Search over biaxial strain in the (001) plane for the minimum direct gap of KLaZr2O6 (I-42m)

KLaZr2O6 (I-42m): the biaxial strain in the (001) plane that gives a minimum direct gap of 4.505 eV within 0.010 eV is sought. Each run uses LAK in VASP. These calculations start from structures relaxed with r2SCAN. Only -3.6, -2.4, -1.2 and 0 % are open for calculation.

The starting run, at -3.6 %, yields 4.622 eV. Run one sat at the edge of the available settings and came out too high. With one side left to search, -1.2 % is next. Result: 4.499 eV. Close enough to the target of 4.505 eV. Search finished. An interpolation puts exactly 4.505 eV at roughly -1.32 %.